**Fermi velocity of crystals of space group P-3m1: search for a target value**

Calculations with r2SCAN in VASP determine the Fermi velocity of 8 crystals of space group P-3m1, one at a time, until one comes to 6.14 ×10⁵ m/s, within 0.20 ×10⁵ m/s. Geometries were taken from a prior relaxation with LDA.

The table lists the known mean atomic mass of every candidate.

| candidate | mean atomic mass (u) |
|---|---|
| ZnPtSb2 | 126.00 |
| ZnPtGe2 | 101.43 |
| LiTiS2 | 29.73 |
| ZnPtSn2 | 124.47 |
| CoPd | 82.68 |
| ZnPtSi2 | 79.16 |
| Hf2CN | 95.75 |
| MnCu2 | 60.68 |

Among crystals of space group P-3m1, a higher mean atomic mass has mostly gone with a higher Fermi velocity in earlier results. The search uses this to pick the next candidate.

The search starts with LiTiS2, which gives 4.10 ×10⁵ m/s.

This is too low, so a crystal with a higher mean atomic mass is next: MnCu2, at 60.68 u. It gives 3.63 ×10⁵ m/s.

MnCu2 goes against the rule of thumb and moves away from the target. Other factors than the mean atomic mass play a part, and the search goes on. Since the value is below the target, Hf2CN is chosen for its higher mean atomic mass of 95.75 u. Its result is 6.09 ×10⁵ m/s.

The crystal matches the target of 6.14 ×10⁵ m/s. The search ends after three runs.